**Screening crystals of the WC type by elastic constant C33**

The target is an elastic constant C33 of 312 GPa, with a tolerance of 20 GPa. There are 11 crystals of the WC type to choose from. Each elastic constant C33 comes from a PET-MAD-S 1.6 calculation in UPET 0.3.1.

Earlier calculations give the volume per atom for every candidate. They are listed here.

```
candidate  volume per atom (Å³)
ZrS                      18.108
TaN                      10.736
CuIr                     13.193
CrN                       8.093
MoP                      14.421
TaP                      15.709
NbP                      15.967
AuPt                     16.492
NbN                      10.962
LuMg                     26.103
VN                        8.544
```

Candidates are chosen with one trend in mind. In earlier results for crystals of the WC type, those with a larger volume per atom mostly show a lower elastic constant C33.

1. The search starts with VN. The result is 830 GPa.
2. This lies above the target. Next is ZrS, whose volume per atom is larger, at 18.108 Å³. Its result is 328 GPa.

This crystal meets the target. No further candidates were checked.